**Finding a target effective hole mass among crystals that contain aluminium**

Which of 13 crystals that contain aluminium has an effective hole mass of 3.2 mₑ, within 0.1 mₑ? The effective hole mass is calculated for one candidate at a time, with PBE in GPAW. Below is the minimum direct gap of each candidate, taken from earlier calculations.

| candidate | structure | minimum direct gap (eV) |
|---|---|---|
| ScAl2GaS6 | R3 | 1.931 |
| NbAlSn2O6 | P4/mmm | 0.605 |
| AlGa3AsP3 | Cm | 1.331 |
| Al2SiO5 | Pnnm | 4.874 |
| AlGa3In2P6 | Cm | 1.072 |
| Al3In2P5 | R3m | 1.615 |
| Al2GaP3 | I-4m2 | 1.836 |
| Al3Ga3SbAs5 | Cm | 0.404 |
| BaZrAl2O6 | R32 | 3.098 |
| AlIn2P3 | I-4m2 | 1.167 |
| AlIn5P6 | Pm | 0.765 |
| Al4As3P | I-42m | 1.503 |
| Al4C3 | R-3m | 1.996 |

The choice is guided by earlier results. In crystals that contain aluminium, a larger minimum direct gap mostly comes with a larger effective hole mass. For Al4C3, the first candidate, the calculation gives 0.7 mₑ. Too low. We move to a larger minimum direct gap and pick Al2SiO5 (4.874 eV). The result is 3.2 mₑ. It meets the tolerance. This crystal is the answer, found after two runs.